The aim is to find the biaxial strain in the (10-10) plane at which Hf (hcp) has a density of 13.487 g/cm³, to within 0.030 g/cm³. I use r2SCAN in VASP 6.6.1. The settings I can compute are limited to -1.5, -0.75, 0, +0.75 and +1.5 %.

Run one, at 0 %: 13.345 g/cm³. My current result is too low, and stretching a crystal usually lowers its density. I therefore chose -0.75 % and obtained 13.473 g/cm³. That is within the tolerance, so the search ends here.